Volume per atom of CaO (rock salt) as a function of strain along [110] under uniaxial stress

We determine, with HSE06 in the unnamed plane-wave code, the strain along [110] under uniaxial stress at which CaO (rock salt) attains a volume per atom of 13.70 Å³ to within 0.02 Å³. The accessible settings are restricted to -2.4, -1.2, 0, +1.2 and +2.4 %.

A first calculation at +1.2 % yields 13.90 Å³.

With the value too high, the next step follows from physics: stretching a crystal usually gives it more volume. Hence -1.2 %, giving 13.71 Å³. This satisfies the tolerance, and the search is complete after two runs.